## Search among crystals that contain lithium for a specified value of the bulk modulus

The task is to identify which of 13 crystals that contain lithium has a bulk modulus of 19.9 GPa within 4.0 GPa. Candidates are calculated one after another with PET-OMat-S, using UPET.

Earlier calculations provide the mean nearest-neighbour distance of every candidate, as summarised in the table below.

\begin{tabular}{lrr}
\hline
candidate & structure & mean nearest-neighbour distance (Å) \\
\hline
Li2TaCo3O8 & R-3m & 1.933 \\
Li2BiSbS6 & R-3 & 2.521 \\
CaLi2 & P6\_3/mmc & 3.252 \\
Li2TiCoAs2 & P-4m2 & 2.562 \\
Li8NbO6 & R-3 & 1.940 \\
Na3LiGe8N12 & Cm & 1.917 \\
Li3FeN2 & Ibam & 2.021 \\
CaLiBi & P4/nmm & 3.037 \\
LiInS2 & R3m & 2.427 \\
Li3Cd & Fm-3m & 2.873 \\
Li4Se3S & P3m1 & 2.539 \\
Li18Si3Ge5 & P3m1 & 2.567 \\
Li2VSe2 & I222 & 2.520 \\
\hline
\end{tabular}

Among crystals that contain lithium, earlier results indicate that the bulk modulus is mostly lower where the mean nearest-neighbour distance is larger. This trend was used in selecting candidates.

1. The first candidate is Na3LiGe8N12, for which a bulk modulus of 128.9 GPa is obtained.
2. This result is too high, so a crystal with a larger mean nearest-neighbour distance is taken next: Li3Cd, with a mean nearest-neighbour distance of 2.873 Å. It gives 22.0 GPa.

This crystal is thus the one sought, and no further candidates were calculated. In total, two runs were made.